## Selection of crystals of 5 elements by band gap

For 11 crystals of 5 elements, the band gap is calculated successively with HSE06@PBE in GPAW 26.7.0 until one is found with a value of 1.786 eV, within 0.200 eV. The calculations rest on crystal structures obtained beforehand by relaxation with PBEsol. Each candidate's mean atomic mass has been determined previously and is shown below.

<table>
<tr><th>candidate</th><th>structure</th><th>mean atomic mass (u)</th></tr>
<tr><td>ZnBeCd4Te4Se2</td><td>P3m1</td><td>99.4</td></tr>
<tr><td>BaSrZrHfO6</td><td>R-3m</td><td>59.1</td></tr>
<tr><td>AlGaAg2As2I2</td><td>C2</td><td>89.5</td></tr>
<tr><td>KH2Br2ClO</td><td>Pc</td><td>36.1</td></tr>
<tr><td>BaLi2MgP2O8</td><td>P-3m1</td><td>26.1</td></tr>
<tr><td>BaMgCdTeO6</td><td>F-43m</td><td>49.8</td></tr>
<tr><td>ZnCd3Te2SeS</td><td>Cm</td><td>96.1</td></tr>
<tr><td>AlIn4SbAs2P2</td><td>C2</td><td>82.0</td></tr>
<tr><td>Mg3Zn3CdHg5S12</td><td>P31m</td><td>73.7</td></tr>
<tr><td>KNaTaNbO6</td><td>Pmmm</td><td>43.2</td></tr>
<tr><td>KZn2BCl2O3</td><td>R32</td><td>33.3</td></tr>
</table>

The choice of candidates rests on earlier findings for crystals of 5 elements, according to which their mean atomic masses and band gaps mostly vary in opposite directions.

1. The search begins with ZnBeCd4Te4Se2, for which the calculation gives 1.095 eV.
2. The value lies below the target. The next candidate is therefore ZnCd3Te2SeS, with a lower mean atomic mass of 96.1 u, and its calculation yields 1.341 eV.
3. Because this value is below the target, the next calculation concerns AlGaAg2As2I2, whose mean atomic mass is lower, at 89.5 u. It returns 1.371 eV.
4. As the result is too low, Mg3Zn3CdHg5S12 is chosen next, its mean atomic mass of 73.7 u being lower. It produces 1.782 eV.

The result matches the target of 1.786 eV, so this crystal is the one sought, found after four runs.